**Worked exercise: finding the biaxial strain in the (001) plane that gives ZrHf3O8 (P-4m2) a chosen volume per atom**

We want the biaxial strain in the (001) plane at which ZrHf3O8 (P-4m2) has a volume per atom of 10.83 Å³. A deviation of up to 0.03 Å³ is acceptable. The calculations use PBE in GPAW. Runs are possible only at the settings -3, -2, -1 and 0 %.

A first calculation at −1 % yields 11.18 Å³. We have a value that is too high. It is known that stretching a crystal usually gives it more volume. That points the search toward −2 %. With −2 % we obtain 11.01 Å³. From the last two points, a straight line predicts the target at roughly −3.1 %. We choose −3 %, which is closest. The result is 10.85 Å³. The result agrees with the target 10.83 Å³ within the tolerance. We stop after three runs.

The table that follows repeats each run described above. The runs are given in the order in which they were made.

| strain (%) | volume per atom (Å³) |
|---|---|
| −1 | 11.18 |
| −2 | 11.01 |
| −3 | 10.85 |